Adjusting the share of Sr replaced by Ba to give SrO (rock salt) a chosen volume per atom

Here I looked for the share of Sr replaced by Ba that gives SrO (rock salt) a volume per atom of 20.613 Å³, allowing a deviation of 0.200 Å³. All runs used PBEsol in VASP 6.6.1. Keep in mind that we can only run the calculations at 0, 25, 50, 75 and 100 %, so the answer has to be one of those settings.

A first run at 75 % gives 19.829 Å³.
That is too low, and one run alone does not tell which way to go, so the second run is at 25 %. It gives 17.958 Å³.
Drawing a straight line through the last two results puts the target at roughly 96 %. The closest setting I could use is 100 %, and it gives 20.674 Å³.
That is close enough to 20.613 Å³, so no further runs were needed.